# Finding the strain along [010] under uniaxial stress that gives ZrHfN (Cmmm) a chosen transverse strain

The question here is at which strain along [010] under uniaxial stress the transverse strain of ZrHfN (Cmmm) reaches -0.382 %, within 0.050 %. We answer it with calculations using PET-OMat-S in UPET 0.3.1. Keep in mind that runs exist for -2, -1, +1 and +2 % only.

A first calculation at +1 % yields -0.276 %. Given that the value is too high and that a crystal that is stretched in one direction usually shrinks across it, the appropriate next setting is +2 %. It yields -0.520 %. The target of -0.382 % lies between the results for +1 % and +2 %, two neighbouring settings, and neither comes close enough. The best available is +1 % at -0.276 %. Interpolating linearly between them puts the target at roughly +1.4 %.